# Finding the isotropic strain at which KNbO3 (cubic perovskite) reaches a target pressure

We determine at what isotropic strain the pressure of KNbO3 (cubic perovskite) comes to -13.5 GPa within a tolerance of 1.0 GPa. The calculations are carried out with r2SCAN in the unnamed code. Runs are available at -1.17, +1.5, +2.98 and +5.32 % and at no other setting.

The first run, at +5.32 %, gives -21.4 GPa. As the current result is too low and compressing the lattice raises the pressure, the search continues on the side this indicates, with +1.5 %. That run gives -7.9 GPa. The linear estimate from the last two runs places the target at roughly +3.1 %, so the next run is made at +2.98 %, the nearest setting available. It gives -14.1 GPa. This lies within the tolerance around the target of -13.5 GPa, so the search ends here after three runs.